The task is to pick, from 11 crystals that contain potassium, one with a volume per atom of 39.76 Å³, allowing 0.90 Å³ either way. The volume per atom of each candidate is calculated with PBEsol in VASP, one at a time. The mean atomic mass is already known for every candidate and is listed in the table below.

```
candidate   structure  mean atomic mass (u)
KCrO2            R-3m                 30.77
K4I3Br          Pm-3m                 77.12
KLiS2            P3m1                 27.54
K2LuAuI6        Fm-3m                121.15
CsKTlAgCl6     P4/nmm                 69.70
KSbF6           Fm-3m                 34.36
K2ZnO2           Immm                 35.11
K2CoI4         P2_1/m                 92.10
CsKSnN2         P-4m2                 63.75
KNa2As        Heusler                 40.00
CsKSnF6          P3m1                 44.97
```

Earlier results for crystals that contain potassium show that those with a higher mean atomic mass mostly have a larger volume per atom. We used this to guide our choice of candidates.

We start with K2ZnO2. Its volume per atom is 17.42 Å³.

This is too low, so we next take a crystal with a higher mean atomic mass: K2CoI4, whose mean atomic mass is 92.10 u. It gives 39.02 Å³.

That matches the target of 39.76 Å³, and so this crystal is the one sought. The search took two runs in total.